Finding the pressure that gives GeSn (I-4m2) the wanted lattice parameter c

For GeSn (I-4m2), we search for the pressure that gives a lattice parameter c of 3.012 Å within 0.004 Å, calculating each setting with PBEsol+SOC in VASP 6.6.1. Keep in mind that calculations are available only at 0, 2, 4 and 6 GPa, so the answer has to be one of these settings.

The calculation at 0 GPa comes out at 3.046 Å. So far the result is too high. Recall that pressure usually shortens the lattice parameters. Following that, we try 2 GPa next and obtain 3.014 Å. This meets the target of 3.012 Å within the tolerance, so no further runs are needed.